Finding a crystal with a chosen Fermi velocity among crystals with the Heusler structure

Among 12 crystals with the Heusler structure, I want one whose Fermi velocity is 3.17 ×10⁵ m/s, within 0.20 ×10⁵ m/s. I run LDA in Quantum ESPRESSO, one candidate after another. Structural relaxation was done separately, with PBEsol.

Known mean atomic mass for all candidates:

| candidate | mean atomic mass (u) |
|---|---|
| MgNi2Sn | 65 |
| Al2CoIr | 76 |
| MgInNi2 | 64 |
| VMn2Si | 47 |
| MnPd2Ge | 85 |
| MnAlCd2 | 77 |
| Mn2MoSi | 58 |
| MnPd2Sb | 97 |
| Mn2ReSi | 81 |
| CuPt2Pb | 165 |
| CuHgPt2 | 164 |
| Al2CoRu | 53 |

My choice follows earlier results for crystals with the Heusler structure, in which the Fermi velocity is mostly higher where the mean atomic mass is higher.

VMn2Si comes first. It gives 2.47 ×10⁵ m/s. That is below the target. Next is MgNi2Sn, with a higher mean atomic mass of 65 u. Result: 6.71 ×10⁵ m/s. A linear estimate gives a mean atomic mass of about 50 u. Among the remaining candidates, Al2CoRu is closest with 53 u. It gives 4.42 ×10⁵ m/s. The search did not find the crystal. I expect its mean atomic mass to be between 47 u and 53 u, given the results so far and the rule that guided the search. No untried candidate lies in that window. The nearest was VMn2Si, at 2.47 ×10⁵ m/s.